Selecting from crystals of three elements by target density

Target: a density of 6.7 g/cm³, within 0.2 g/cm³, among 9 crystals of three elements. Each candidate is calculated in turn using PET-MAD-S 1.6 in UPET. The mean atomic mass of each candidate is already known and is listed below.

```
candidate  structure  mean atomic mass (u)
Nb2WMo2         C2/m                 112.3
Sr3CaF8        Pm-3m                  37.9
Sc2PBr3       P4/mmm                  60.1
Cu2IBr         P-4m2                  83.5
TiVSi4          F222                  35.2
Ca4CI4        I4/mmm                  75.5
Ti2AlGa         Pmmm                  48.1
TaWSi4          F222                  79.5
V3BiSb          R-3m                  96.7
```

Among crystals of three elements, a higher mean atomic mass has mostly gone with a higher density in earlier results. The choice follows this.

First comes Sc2PBr3. Its density is 3.9 g/cm³.

Too low, so the search moves to a higher mean atomic mass and takes Cu2IBr, with 83.5 u. The result is 5.6 g/cm³.

The straight line through the two latest results meets the target at a mean atomic mass near 98.6 u. The next candidate, V3BiSb (96.7 u), returns 8.8 g/cm³.

Search closed without a match. On the results so far and the rule guiding the search, the wanted crystal should have a mean atomic mass between 83.5 u and 96.7 u, but none of the untried candidates falls within that range. The nearest result was that of Cu2IBr, at 5.6 g/cm³.